Searching crystals of space group R3m for a chosen estimated Vickers hardness

The goal is an estimated Vickers hardness of 5.24 GPa, with a tolerance of 0.20 GPa, among 11 crystals of space group R3m. We work through them one by one with PBEsol calculations in the unnamed code. Each candidate's bulk modulus is already known from earlier calculations, and the table shows them.

\begin{tabular}{lr}
\hline
candidate & bulk modulus (GPa) \\
\hline
AlGa2In2P5 & 76.2 \\
Ga5AsP3N & 87.9 \\
B7Sb2As2P3 & 136.9 \\
GaInAsP & 65.5 \\
AlIn4N5 & 144.8 \\
In5AsP3N & 69.1 \\
GaInSbAs & 53.5 \\
Ga7Sb6As & 53.5 \\
Ga7Sb3As4 & 59.5 \\
Al4GaAsP4 & 83.3 \\
Al5AsP3N & 91.1 \\
\hline
\end{tabular}

We can lean on what is known for crystals of space group R3m. There, those with a higher bulk modulus have mostly shown a higher estimated Vickers hardness, and this guides the choice.

First we calculate Ga5AsP3N. The result is 6.99 GPa.

The value is above the target, so we move to AlGa2In2P5, with its lower bulk modulus of 76.2 GPa. It gives 6.17 GPa.

A straight line through the last two results puts the target at a bulk modulus of about 62.9 GPa. Of the crystals left, GaInAsP comes nearest with 65.5 GPa, and it gives 5.26 GPa.

The result for GaInAsP is 5.26 GPa, which meets the target after three runs altogether.